## Which biaxial strain in the (0001) plane gives HfTe2 (CdI2 type) the Fermi velocity we want?

The task is to find the biaxial strain in the (0001) plane at which HfTe2 (CdI2 type) has a Fermi velocity of 4.81 ×10⁵ m/s, within 0.06 ×10⁵ m/s, using PBE+D3(BJ) calculations in the unnamed code. The search is confined to -2, -1, 0, +1 and +2 %, as these are the only settings at which runs can be made.

Starting at -2 %, the calculation gives 5.70 ×10⁵ m/s. With the first run at a limit of the range and its value too high, the remaining candidates all lie on one side. Trying -1 % next gives 5.41 ×10⁵ m/s.

Going by a straight line through the last two runs, the target should be near +1.1 %. The nearest setting, +1 %, produces 4.77 ×10⁵ m/s. With that, the target of 4.81 ×10⁵ m/s is met within the tolerance after three runs.